Our question concerns Sb (R-3m): which share of Sb replaced by As yields a volume per atom of 24.60 Å³ within 0.40 Å³? We proceed by running LDA calculations in VASP 6.6.1. Since calculations could be done at 0, 25, 50, 75 and 100 % only, the question must be answered among these values.

A first calculation at 100 % yields 20.53 Å³. The first run used a setting at the end of the available range, and its result was too low. Only settings on one side therefore remain, and the next to try is 75 %, which gives 22.52 Å³. Drawing a straight line through the last two results, we expect the target near 49 %. We therefore run at 50 %, the closest available setting, and obtain 24.64 Å³. This is within the tolerance, so the search ends here.